## A target band gap among crystals of space group Immm

Among 14 crystals of space group Immm, one with a band gap of 2.62 eV is sought, within 0.10 eV. The candidates are calculated one by one with mBJ in VASP. The crystal structures were relaxed with PBEsol before these calculations.

Below is the mean atomic mass of each candidate, known before the search.

| candidate | mean atomic mass (u) |
|---|---|
| YAl2N3 | 31 |
| Cs2PtS2 | 105 |
| ScAl2N3 | 23 |
| GeSn3O8 | 46 |
| Na2PtS2 | 61 |
| Al2GaN3 | 28 |
| Si3SnO8 | 28 |
| YSc4N5 | 34 |
| Rb2PtS2 | 86 |
| K2PtS2 | 67 |
| Sc2GaN3 | 34 |
| YAl4N5 | 27 |
| HfSi2SnO8 | 40 |
| Sn3SeS2 | 83 |

Earlier results for crystals of space group Immm show a trend. Those with a higher mean atomic mass mostly have a smaller band gap. This trend guides the choice of candidates.

1. The first candidate is K2PtS2. Its band gap comes out as 1.98 eV.
2. The value falls short of the target. The search moves to a lower mean atomic mass. Na2PtS2 has 61 u and gives 1.65 eV.
3. The result for Na2PtS2 moved away from the target, against the rule of thumb. So the mean atomic mass is not all that counts. The search goes on. A crystal with a lower mean atomic mass was required, since the result was too low. For HfSi2SnO8, with 40 u, the calculation yielded 4.05 eV.
4. The last two results, joined by a straight line, suggest a mean atomic mass of about 53 u. GeSn3O8 is nearest among those left, at 46 u. It gives 2.60 eV.

This crystal meets the target. No further candidates were checked.